Which of 12 crystals that contain gallium reaches an effective hole mass of 0.42 mₑ, within 0.05 mₑ? We answer this with rSCAN in VASP, calculating one candidate at a time. A prior relaxation with PBEsol provides the crystal structures for these calculations. The following table lists the band gap for each candidate, taken from earlier calculations.

```
candidate,structure,band gap (eV)
AlGa3In2As5P,Cm,0.83
Al2Ga3As5,Imm2,1.48
Al3Ga3InSb7,Cm,0.88
GdGa3O6,Cm,2.78
AlGa2AsP2,Cm,1.77
GaBP2,P3m1,0.54
Al2Ga3Sb5,Imm2,0.82
Ga2InAs2P,Imm2,0.76
Sc2GaInO6,P-3m1,2.77
ScGa3O6,R3,4.02
Ga2AsP,Cm,1.38
AlGa2Sb2P,I-4m2,0.74
```

In earlier results, crystals that contain gallium whose band gap is larger mostly show an effective hole mass that is larger. The choice of candidates relies on this.

First, we calculate AlGa2Sb2P and obtain 0.15 mₑ.

To raise the value, the next candidate is Al2Ga3As5, with a larger band gap of 1.48 eV. It gives 0.18 mₑ.

The result falls short of the target. We pick AlGa2AsP2, with a larger band gap of 1.77 eV, and obtain 0.26 mₑ.

Too low, so we choose Sc2GaInO6, whose band gap is larger at 2.77 eV. Its result is 0.78 mₑ.

The results so far and the search rule suggest that the wanted crystal should have a band gap between 1.77 eV and 2.77 eV. No untried candidate falls in this range, so the search stops here. Across four runs, the closest value is 0.26 mₑ, for AlGa2AsP2.